The question considered here is which strain along [100] under uniaxial stress brings the volume per atom of Sc2AlIn3N6 (Pm) to 11.85 Å³, to within 0.01 Å³. It is answered by calculations in SevenNet with SevenNet-l3i5. Runs were possible at -2, -1, 0, +1 and +2 % only, and the discussion below is confined to these settings.

The first calculation, at 0 %, gives 11.89 Å³. At −1 %, the calculation gives 11.84 Å³. This setting was selected because the preceding value was too high and because stretching a crystal usually gives it more volume. With this result, the target of 11.85 Å³ is met within the tolerance, and the search concludes after two runs.